Using GPAW with PBE+D3(BJ), we determine the number of layers at which the band gap of CuCl (P4_2/ncm) comes to 2.27 eV, allowing a tolerance of 0.01 eV. Runs are limited to 1, 2, 3 and 4 layers, and no intermediate settings are available.

The first run, at 1 layer, gives 2.56 eV.

A value that is too high at the outermost setting leaves only one direction for the search. The next run therefore used 3 layers, and the value obtained was 2.27 eV. The result is within the tolerance of the target value, so no further runs are needed.